We seek the strain along [001] under uniaxial stress at which ZnNiCu2 (P4/mmm) has a transverse strain of −0.576 %, to within 0.100 %, and determine it with PBEsol calculations in SIESTA 5.4.2. Only a discrete set of settings can be examined here, namely -3, -1.5, +1.5 and +3 %.

Starting at +3 %, we find −1.107 %.

It helps here to recall that a crystal that is stretched in one direction usually shrinks across it. The value obtained so far is too low, so the next run uses +1.5 %, on the side this indicates, and yields −0.585 %.

The target of −0.576 % is thus met within the tolerance, and the search ends.